Among 10 crystals that contain palladium, I searched for an elastic constant C33 of 264.1 GPa within 6.0 GPa, running PET-OMat-S in UPET for one candidate at a time. Known formation energies from earlier calculations, per candidate:

```
candidate	structure	formation energy (eV/atom)
Mg6AuPd	P4/mmm	-0.347
In2Pd9Sn	P-3m1	-0.473
CoNiPdWSi8	R3m	-0.203
Pd2Ir2SiGe	P-6m2	-0.196
Ba2Pd4Ge3P	P4mm	-0.656
Fe3Co3Pd	R3	0.053
Mn2NiPdSb2	R3m	-0.235
CuAuPd2Sn2	P-3m1	-0.260
AlPd6BBi	P-6	-0.382
YAl3NiPd	P6_3/mmc	-0.728
```

For crystals that contain palladium, previous results show a trend: higher formation energy, mostly higher elastic constant C33. The choice of candidates follows it.

The calculated elastic constant C33 of In2Pd9Sn, the first candidate, is 225.5 GPa. The result is too low. Mg6AuPd, whose formation energy is -0.347 eV/atom and so higher, gives 66.4 GPa. The rule of thumb fails for Mg6AuPd: its result is further from the target, so formation energy is not all that counts. Since the value is too low, a higher formation energy is needed. Fe3Co3Pd, with 0.053 eV/atom, gives 260.2 GPa. This crystal meets the target within the tolerance. Total: three runs.